Adjusting the in-plane stress of TiPtGe (half-Heusler) by varying the biaxial strain in the (111) plane

The question here is which biaxial strain in the (111) plane gives TiPtGe (half-Heusler) an in-plane stress of -3.17 GPa, to within 0.30 GPa. Calculations with r2SCAN, run in the unnamed plane-wave code, are used to answer it. The possible settings for a run are limited to -1, -0.5, +0.5 and +1 %, so the answer has to be found among these values.

A first calculation at +0.5 % returns 1.54 GPa. So far the result is too high. It is known that more stretching needs more tensile stress. The search therefore continues with -1 %, and the calculation returns -3.20 GPa. That is within the tolerance, and no further run is needed.